At which share of Zn replaced by Cd does the band gap of MgZn3O4 (Amm2) come to 1.9 eV, within 0.1 eV? Calculations with HSE06 in VASP answer this. All structures were first relaxed with PBEsol, and these relaxed structures were used here. Results are available for 0, 33.3, 66.7 and 100 %, and nowhere in between.

The first run, at 33.3 %, gives 2.3 eV. At this point the value is too high. To find out which way to go, a run at 0 % is added, and it gives 2.9 eV. A linear estimate from the previous two runs gives about 55 %. Next comes 66.7 %, the nearest available setting, with 1.9 eV. The run at 66.7 % meets the target with 1.9 eV. In total, three runs were needed.